For Sn4Se3S5 (R3m), a volume per atom of 24.861 Å³ is targeted, with a tolerance of 0.020 Å³. The strain along [1-100] under uniaxial stress is varied, and each setting is calculated with r2SCAN in VASP. The available runs cover the settings -2.25, -1.5, -0.75 and 0 %. No other setting can be run.

The search begins at 0 %, which gives 25.021 Å³.

The value obtained so far was too high. It is known that stretching a crystal usually gives it more volume. The next run therefore used −0.75 %, on the side this points to. It gave 24.919 Å³.

The last two runs suggest, by a linear estimate, a setting of about −1.18 %. The closest available one is −1.5 %. It gives 24.818 Å³.

The search ends without a setting that meets the target. The results for the neighbouring settings −1.5 % and −0.75 % enclose the target of 24.861 Å³. Both lie outside the tolerance. The better of the two is −1.5 %, which gives 24.818 Å³. Interpolating linearly between them gives about −1.18 % for the target.